Calculations with PBEsol, run in the unnamed code, are used to find the uniaxial strain along x that brings the energy above the undeformed crystal of CuScO2 (P6_3/mmc) to 8.0 meV/atom, allowing 0.4 meV/atom either way. Any answer has to come from a short list, since runs are available at -3, -2.25, -1.5 and −0.75 % and nowhere in between.

We begin at −1.5 %, which yields 2.0 meV/atom. At this point the value is too low. It is well established that the energy rises as the crystal is deformed further, so −2.25 % is the sensible next step. It gives 4.5 meV/atom. The last step went the right way but not far enough, so the next run is at −3 %, further on. It gives 8.1 meV/atom. That is within the tolerance, so the search stops here.